## Identifying a crystal with a target minimum direct gap among crystals of space group P3m1

The task was to identify which of 11 crystals of space group P3m1 has a minimum direct gap of 0.713 eV within 0.090 eV. The minimum direct gap was computed successively for individual candidates with LDA (VWN) in FLEUR. Structural relaxation had been carried out beforehand using r2SCAN. The known values of the mean atomic mass for the candidates are given in the following table.

| candidate | mean atomic mass (u) |
|---|---|
| YScIn2N4 | 52.44 |
| NaAgBr2 | 72.67 |
| Al5InN6 | 27.81 |
| GaAlN2 | 31.18 |
| Zn3Cd3Se2S4 | 68.30 |
| CaZn2O3 | 36.47 |
| GeC | 42.32 |
| Zn3HgS4 | 65.62 |
| BeCd2Se3 | 78.46 |
| HfSiC2 | 57.65 |
| Zn2Cd2SeS3 | 66.34 |

Earlier results establish a tendency within crystals of space group P3m1: those with a higher mean atomic mass mostly have a smaller minimum direct gap. The candidates were chosen with this in mind.

The search started with GaAlN2, whose minimum direct gap comes out as 2.896 eV.

Since the result is too high, BeCd2Se3, whose mean atomic mass is higher at 78.46 u, was calculated next, giving 0.673 eV.

This agrees with the target of 0.713 eV within the tolerance, so this crystal is the one sought, identified after two runs.